## Picking a crystal from the crystals of three elements by its band gap

Using PBE in CP2K 2026.2, I compute the band gap of one candidate after another among 10 crystals of three elements until one is at 0.802 eV to within 0.200 eV. The structures are not relaxed at this level. I took them from a PBEsol relaxation done beforehand. Known beforehand for all candidates: the mean atomic mass, as follows.

| candidate | structure | mean atomic mass (u) |
|---|---|---|
| Al4SbAs3 | Cm | 56.81 |
| Ti6CuIr | Pm-3 | 67.87 |
| TiVO4 | Pmc2_1 | 27.13 |
| AuAsO2 | R-3m | 75.97 |
| SrHfSe3 | P4mm | 100.60 |
| ZrHfO4 | I-4m2 | 55.62 |
| Mg3TeO6 | R-3 | 29.65 |
| Ga2AsP | Pmn2_1 | 61.34 |
| TiSi3O8 | R3m | 21.68 |
| CuAg5Sn2 | P2_1/m | 105.04 |

From what I have seen before for crystals of three elements, the band gap tends to fall as the mean atomic mass rises. I pick candidates on that basis. Candidate 1 is SrHfSe3. Result: 0.328 eV. The result is below the target, so I picked AuAsO2, with a lower mean atomic mass of 75.97 u. Result: 0.301 eV. The rule of thumb fails for AuAsO2: the result moved away from the target. There is more to it than the mean atomic mass. To bring the value up I chose Ga2AsP, whose mean atomic mass of 61.34 u is lower. Its result is 0.893 eV. That matches 0.802 eV within tolerance, so I have my crystal.